Suppose an elastic constant C11 of 214.9 GPa is required, within 10.0 GPa. Which of 10 crystals of two elements provides it? We calculate candidates one at a time, using SIESTA with optB88-vdW.

From earlier calculations we already have the formation energy for every candidate:

```json
[
  {"candidate": "NiSn (CsCl type)", "formation energy (eV/atom)": 0.197},
  {"candidate": "TiPt3 (Cu3Au type)", "formation energy (eV/atom)": -0.876},
  {"candidate": "LaS (rock salt)", "formation energy (eV/atom)": -2.435},
  {"candidate": "AlCo (CsCl type)", "formation energy (eV/atom)": -0.614},
  {"candidate": "LaIn (CsCl type)", "formation energy (eV/atom)": -0.511},
  {"candidate": "SrGe2 (I4/mmm)", "formation energy (eV/atom)": -0.352},
  {"candidate": "SrC2 (I4/mmm)", "formation energy (eV/atom)": -0.196},
  {"candidate": "Na2Zn (I4/mcm)", "formation energy (eV/atom)": 0.005},
  {"candidate": "MoP (WC type)", "formation energy (eV/atom)": -0.618},
  {"candidate": "LaAg (CsCl type)", "formation energy (eV/atom)": -0.279}
]
```

Among crystals of two elements, earlier results show that the elastic constant C11 is mostly lower where the formation energy is higher. This rule guides the search.

The first candidate is MoP, whose elastic constant C11 comes out as 323.8 GPa. To bring the result down, the search picks a crystal with a higher formation energy: Na2Zn (0.005 eV/atom). It gives 32.5 GPa. Next, a linear estimate gives a formation energy of about −0.385 eV/atom, and SrGe2, with −0.352 eV/atom, is the closest candidate left. It gives 44.8 GPa. Too low, then. Next is AlCo, whose formation energy of −0.614 eV/atom is lower, and it yields 268.8 GPa. From a linear estimate, the target corresponds to a formation energy near −0.551 eV/atom. The closest remaining crystal is LaIn, at −0.511 eV/atom, and its result is 61.4 GPa. Taken together, the results so far and the rule that guided the search place the wanted crystal at a formation energy between −0.614 eV/atom and −0.511 eV/atom. None of the untried candidates falls in that interval, so the search ends here without a match. The closest result was that of AlCo, at 268.8 GPa.